**Finding a crystal with a target density of states near the Fermi level among crystals of space group P3m1**

The question is which of 9 crystals of space group P3m1 has a density of states near the Fermi level of 0.36 states/eV per atom, within 0.03 states/eV per atom. The density of states near the Fermi level is calculated for one candidate at a time with LDA in FLEUR. The atomic positions and cell shapes were taken from a prior rVV10 relaxation. Here is the mean atomic mass of every candidate, which is already available.

```
candidate   mean atomic mass (u)
Si3Ge2PbC2                 57.59
WSnSe2S2                   87.44
TaMoTeSe3                 106.90
TaReTeSe3                 121.95
Re2TeS3                    99.37
TaNbTeSe3                 106.39
TaSi3Ge2C2                 54.31
SiC                        20.05
In3Co2Au3                 131.65
```

Earlier results for crystals of space group P3m1 suggest that a higher mean atomic mass usually goes with a higher density of states near the Fermi level, and we use that to guide the choice.

Starting with TaNbTeSe3, the calculated density of states near the Fermi level is 0.95 states/eV per atom. That is too high, so the next candidate should have a lower mean atomic mass: TaSi3Ge2C2, with 54.31 u. It gives 0.36 states/eV per atom. This crystal matches the target within tolerance, which ends the search.